## Search over thickness of a film with (100) faces for a prescribed work function of TiNiSi2 (Pmn2_1)

We sought the thickness of a film with (100) faces at which the work function of TiNiSi2 (Pmn2_1) reaches 4.233 eV, within 0.008 eV, using PBEsol calculations in SIESTA 5.4.2. Runs are available at 3.8, 5.7, 7.6 and 9.5 Å and at no other settings.

Starting at 5.7 Å, we obtain 4.335 eV. As the result lies above the target and one point alone does not show which way to proceed, we tried 3.8 Å next, obtaining 4.369 eV.

The previous step increased the deviation from the target. The next setting, 7.6 Å, lies on the opposite side and gives 4.230 eV. This meets the target within the tolerance, and the search is therefore complete.